**Finding the biaxial strain in the (001) plane that gives La2YCu3O6 (C2/m) a chosen volume per atom**

The question is which biaxial strain in the (001) plane brings the volume per atom of La2YCu3O6 (C2/m) to 17.644 Å³, within 0.030 Å³. Runs with SevenNet-l3i5 in SevenNet are used to find it. The available runs cover the settings -1.5, 0, +1.5 and +3 %. No other setting can be run.

The first run, at -1.5 %, gives 17.265 Å³. The value obtained so far was too low. It is known that stretching a crystal usually gives it more volume. The next run therefore used 0 %, on the side this points to. It gave 17.463 Å³. Drawing a straight line through the last two points places the target near +1.4 %. At +1.5 %, the nearest setting, the result is 17.649 Å³. The result meets the target of 17.644 Å³ within the tolerance. No further run is needed, and the search ends after three runs.